## Selecting among crystals that contain iron by mean nearest-neighbour distance

Task: find which of 12 crystals that contain iron has a mean nearest-neighbour distance of 2.079 Å, within 0.020 Å. Mean nearest-neighbour distance is calculated one candidate at a time with MACE-MPA-0 in MACE. The candidates, with their known mean atomic mass:

```
candidate    structure  mean atomic mass (u)
FeB4              Pnnm                 19.82
Fe4CoNi2Cu      P4/mmm                 57.91
FeCu2Se3         P-6m2                 69.98
FeCo3             C2/m                 58.16
Fe3Mo3Sn2         R-3m                 86.60
FePd2Pt3          Pmmm                142.32
Fe2CoPt           Cmmm                 91.43
FeSi         CsCl type                 41.97
FeW               Cmmm                119.84
FeCoNi6         P4/mmm                 58.37
FeCo3Ni3Ge        P4mm                 60.17
MnFe3Ni5Pt3       Pmmm                 91.76
```

Among crystals that contain iron, a higher mean atomic mass has mostly gone with a larger mean nearest-neighbour distance in earlier results. The search uses this to choose candidates.

1. The search starts with MnFe3Ni5Pt3: mean nearest-neighbour distance is 2.536 Å.
2. To bring the value down, FeSi (mean atomic mass 41.97 u, so lower) is tried: 2.364 Å.
3. FeB4 follows, chosen for its lower mean atomic mass of 19.82 u. Result: 1.755 Å.

The search rule, applied to the data collected, narrows the required mean atomic mass to between 19.82 u and 41.97 u. None of the candidates still untested lies inside these limits. FeSi came closest, with 2.364 Å. The search is therefore stopped without a crystal that meets the target of 2.079 Å.